Setting the phonon-limited electron mobility at 300 K across the stress of InP (zinc blende) by adjusting the strain along [001] under uniaxial stress

Aim: find the strain along [001] under uniaxial stress at which InP (zinc blende) has a phonon-limited electron mobility at 300 K across the stress of 3618 cm²/(V s), within 10 cm²/(V s), using PBEsol in Quantum ESPRESSO. The mobility also draws on other calculations: HSE06 bands from VASP, and GGA electron–phonon couplings from Quantum ESPRESSO. The only available settings are -3, -1.5, 0, +1.5 and +3 %.

The first run, at 0 %, gives 3666 cm²/(V s).

Too high. One run gives no direction, so the second is at -1.5 %, giving 3651 cm²/(V s).

A straight line through the last two runs reaches the target at about -4.8 %. The nearest available setting, -3 %, gives 3613 cm²/(V s).

The target, 3618 cm²/(V s), is reached within tolerance, so the search ends here after three runs.

The table lists every run from this page in the order it was made.

| strain (%) | phonon-limited electron mobility at 300 K across the stress (cm²/(V s)) |
|---|---|
| 0 | 3666 |
| -1.5 | 3651 |
| -3 | 3613 |